# GeP (single layer): setting the mean nearest-neighbour distance by share of Ge replaced by Si

For GeP (single layer), runs with PBE in VASP 6.6.1 search for the share of Ge replaced by Si that brings the mean nearest-neighbour distance to 2.3383 Å, within 0.0040 Å. Sampling is restricted to 0, 16.7, 66.7, 83.3 and 100 %, with nothing in between.

The search begins at 83.3 %, with a result of 2.2856 Å.

That is too low, and one run does not show which way to go, so a second run follows at 16.7 %. It gives 2.3409 Å. This falls within the tolerance, so the search for 2.3383 Å ends with two runs.